# Finding the strain along [001] under uniaxial stress that gives B8SbAsP6 (Amm2) a chosen band gap

This page records a search for the strain along [001] under uniaxial stress at which the band gap of B8SbAsP6 (Amm2) comes to 0.49 eV, with a tolerance of 0.02 eV. All runs use PBEsol in VASP 6.6.1. Only the settings -3.6, -2.4, -1.2 and 0 % are available for runs.

The search begins with a run at 0 %, giving 0.92 eV.
The first run used the setting at one end of the range, and its value came out too high. That leaves only the settings on one side, so -1.2 % is tried next. It gives 0.84 eV.
Since the last step fell short of the target while moving the right way, we continue to -2.4 %. The result is 0.68 eV.
The linear estimate based on the last two results is about -3.8 %, so the next run is at -3.6 %, the nearest available setting. It gives 0.49 eV.
That is close enough to the target of 0.49 eV, and the search stops after four runs.